Task: among 12 crystals of two elements, find one with a maximum zone-centre phonon frequency without LO shift of 261.6 cm⁻¹, within 20.0 cm⁻¹. Method: LDA+SOC. Program: the unnamed code. One candidate per run. The candidates and their mean nearest-neighbour distance, as known from earlier calculations, are as follows.

| candidate | structure | mean nearest-neighbour distance (Å) |
|---|---|---|
| WS2 | P6_3/mmc | 2.387 |
| ScTe | rock salt | 2.872 |
| In2Pt | antifluorite | 2.731 |
| InP | zinc blende | 2.522 |
| ThAl2 | P6/mmm | 2.758 |
| TaC | zinc blende | 2.060 |
| PtPb2 | fluorite | 2.870 |
| SnC | zinc blende | 2.163 |
| ScS | rock salt | 2.549 |
| ScP | rock salt | 2.600 |
| ScSe | rock salt | 2.670 |
| NbC | zinc blende | 2.067 |

Earlier results for crystals of two elements show a trend. Those with a larger mean nearest-neighbour distance mostly have a lower maximum zone-centre phonon frequency without LO shift. This guides the choice of candidates.

1. WS2 is calculated first. The maximum zone-centre phonon frequency without LO shift is 440.6 cm⁻¹.
2. Above the target. Next candidate: In2Pt, with a larger mean nearest-neighbour distance of 2.731 Å. Result: 145.8 cm⁻¹.
3. A straight line through the last two results puts the target at a mean nearest-neighbour distance of about 2.596 Å. Closest among those left is ScP (2.600 Å), which gives 333.4 cm⁻¹.
4. A linear estimate places the target near a mean nearest-neighbour distance of 2.650 Å. The next candidate is ScSe (2.670 Å), the closest of those remaining, with a result of 256.6 cm⁻¹.

This crystal meets the target. The search is complete.